Using MACE with MACE-MPA-0, runs for RuSi (CsCl type) at different values of thickness of a film with (110) faces are made until the surface energy comes within 0.007 J/m² of 1.696 J/m². Runs can be done at 6.2, 8.3, 10.4 and 12.5 Å only.

Run 1, at 12.5 Å, comes out at 1.675 J/m². Undershoot on run one, taken at the limit of the settings. Moving inward to 8.3 Å, the value is 1.728 J/m².

The target lies between the results at 8.3 Å and 12.5 Å, so the next run is at 10.4 Å, between the two. It gives 1.696 J/m². Close enough to 1.696 J/m². Done after three runs.